Using PBE in GPAW 26.7.0, I searched for the biaxial strain in the (001) plane at which WO3 (P4/nmm) has a volume per atom of 14.48 Å³, within 0.03 Å³. I can only run the calculation at the following settings: -1.2, 0, +1.2 and +2.4 %.

My first run was at 0 %, and the result is 14.30 Å³. The current value is too low. From physics, stretching a crystal usually gives it more volume. The next setting is therefore +2.4 %, and there the value is 14.70 Å³. Drawing a straight line through the last two points puts the target at about +1.1 %. At +1.2 %, the closest available setting, the result is 14.48 Å³. That result lies close enough to the target of 14.48 Å³, and the search stops after three runs.